The task is to find, among 16 crystals of space group Amm2 that contain fluorine, a crystal with a band gap of 6.802 eV, give or take 0.200 eV. Calculations with PBEsol, carried out in GPAW, are made for one candidate after another. The mean atomic mass is already known for every candidate, and the table below lists it.

```
candidate,mean atomic mass (u)
Mg3CdF8,28
TaTlF8,54
Sr3ZnHF7,39
NbTlF8,45
VTlF8,41
Sr3MgHF7,35
BaSrPb2HF7,64
SnPbPF,94
BaSr3HF7,45
Ag2BrF,79
PSe2F,52
NbSe2F,67
NaLiMg2F6,19
BaPb3HF7,74
Sr3CaHF7,36
SbSe2F,75
```

Since earlier results for crystals of space group Amm2 that contain fluorine show that a higher mean atomic mass mostly goes with a smaller band gap, the mean atomic mass of each candidate serves as a guide in choosing which one to try.

Taking SbSe2F first, we obtain 0.000 eV.

Because the last value is too low, the next candidate should have a lower mean atomic mass. NaLiMg2F6, at 19 u, is chosen and yields 6.818 eV.

This crystal is therefore the one the search was looking for.